The search is for a crystal among 15 films with (001) faces whose ionisation energy is 6.32 eV, within 0.10 eV. Candidates are calculated one at a time with PBEsol in GPAW 26.7.0.

Earlier calculations give the band gap of each candidate, as listed below.

| candidate | crystal structure | film | band gap (eV) |
|---|---|---|---|
| CaF2(001) | Pnma | 7.0 Å | 6.840 |
| Sn2PbSe3(001) | – | 9 Å, Sn at the surface | 0.234 |
| GeSn(001) | Pmma | 6.2 Å, H-capped | 0.666 |
| Sr2PdO3(001) | Immm | 19.1 Å | 0.186 |
| Ca3Mg2Cl10(001) | – | 10 Å, Mg at the surface | 4.947 |
| Rb2CaH4(001) | I4/mmm | 21.9 Å | 2.994 |
| Cs2RbBr3(001) | – | 10 Å, Cs at the surface | 4.273 |
| GeO2(001) | rutile | 8.7 Å | 0.576 |
| CsI(001) | rock salt | 11.4 Å | 3.946 |
| TaFeO4(001) | P2_1/c | 5.1 Å | 0.226 |
| Si(001) | diamond | 13.6 Å, H-capped | 0.910 |
| SnF2(001) | P2_12_12_1 | 12.4 Å | 3.362 |
| InI(001) | Cmcm | 9.4 Å | 1.573 |
| SiGeSn(001) | C2/m | 10.7 Å, H-capped | 0.183 |
| MgO(001) | rock salt | 10.5 Å | 3.681 |

Since earlier results for films with (001) faces mostly pair a larger band gap with a higher ionisation energy, the candidates are chosen accordingly. The first candidate is InI(001), whose ionisation energy comes out as 5.15 eV. Since the value is too low, MgO(001) is chosen next for its larger band gap of 3.681 eV. It yields 5.27 eV. The value falls short of the target, so the search moves to a larger band gap, taking Ca3Mg2Cl10(001) (4.947 eV). Its result is 7.49 eV. By a linear estimate, a band gap of about 4.280 eV should meet the target. Among the remaining crystals, Cs2RbBr3(001) lies nearest with 4.273 eV. Its result is 5.45 eV. Across four runs, the search narrowed the band gap of the wanted crystal to the interval from 4.273 eV to 4.947 eV, as the results and the guiding rule require. The candidate list holds no untried crystal in that interval, and the search ends without a result. The closest value obtained was that of Cs2RbBr3(001), 5.45 eV.